The aim is to find the biaxial strain in the (001) plane at which the volume per atom of Mg6CuSn (Amm2) reaches 21.63 Å³, within 0.02 Å³. Calculations with PBE in VASP are used. Only the settings 0, +1, +2 and +3 % are accessible to the calculations.

Starting at 0 %, the result is 21.30 Å³. The current value is too low, and stretching a crystal usually gives it more volume. The search therefore moves to +2 %, which yields 21.63 Å³. This is within tolerance of the target, 21.63 Å³, and the search ends after two runs.